### Finding the pressure at which CF4 (C2/c) reaches a target minimum direct gap

Here is how I found the pressure at which CF4 (C2/c) has a minimum direct gap of 17.361 eV, to within 0.010 eV. All runs were done with DD-r2SCANH in the unnamed code. The geometries come from an earlier relaxation with HSE06+D3, not from these calculations. Runs are possible only at 0, 1, 2 and 3 GPa, so that is the set of settings to choose from.

I started at 1 GPa and got 17.322 eV. Since the result was too low and one point alone gives no direction, I added a run at 2 GPa, which came out at 17.397 eV. The search ended without a match. The target of 17.361 eV lies between the results for the neighbouring settings 1 GPa and 2 GPa, but neither comes within the tolerance. 2 GPa is the closer one, giving 17.397 eV. Interpolating linearly between the two, the target would be reached at about 1.5 GPa.